This section identifies which of 12 crystals that contain oxygen reaches an elastic constant C12 of 109.8 GPa to within 5.0 GPa. Each candidate is calculated in turn with PBE in CP2K. Earlier calculations provide the volume per atom of each candidate, listed as follows.

```json
[
  {"candidate": "Ca6SnPbO2 (Fm-3m)", "volume per atom (Å³)": 23.4},
  {"candidate": "Ba2NbAlO6 (P4/mmm)", "volume per atom (Å³)": 13.4},
  {"candidate": "NaLaTi2O6 (P4/mmm)", "volume per atom (Å³)": 11.9},
  {"candidate": "LaScO3 (P-6m2)", "volume per atom (Å³)": 19.0},
  {"candidate": "SnO2 (Pa-3)", "volume per atom (Å³)": 11.8},
  {"candidate": "WPbO4 (I4_1/amd)", "volume per atom (Å³)": 17.9},
  {"candidate": "ScAlO3 (R32)", "volume per atom (Å³)": 10.3},
  {"candidate": "Sr2TiPbO6 (P4/mmm)", "volume per atom (Å³)": 14.2},
  {"candidate": "Bi2SeO2 (I4/mmm)", "volume per atom (Å³)": 19.5},
  {"candidate": "LuGaIn2O6 (P-6m2)", "volume per atom (Å³)": 13.4},
  {"candidate": "BaSrZr2O6 (I-42m)", "volume per atom (Å³)": 14.9},
  {"candidate": "Ag2O (Pn-3m)", "volume per atom (Å³)": 18.9}
]
```

For crystals that contain oxygen, earlier results indicate that the elastic constant C12 is mostly lower where the volume per atom is larger. This trend guides the search.

1. As the first candidate, Ba2NbAlO6 has an elastic constant C12 of 97.2 GPa.
2. This is below the target, so a crystal with a smaller volume per atom is next: NaLaTi2O6, with 11.9 Å³. It gives 89.5 GPa.
3. With NaLaTi2O6, the result departs further from the target, contrary to expectation. Factors other than the volume per atom therefore matter, and we continue. Being below the target, the result calls for a smaller volume per atom. The next candidate, ScAlO3 at 10.3 Å³, gives 150.4 GPa.
4. From the last two results, a linear estimate suggests a volume per atom of about 11.4 Å³. Among the remaining crystals, SnO2 (11.8 Å³) is closest, and its value is 109.9 GPa.

SnO2 gives 109.9 GPa, which meets the target, and the search ends.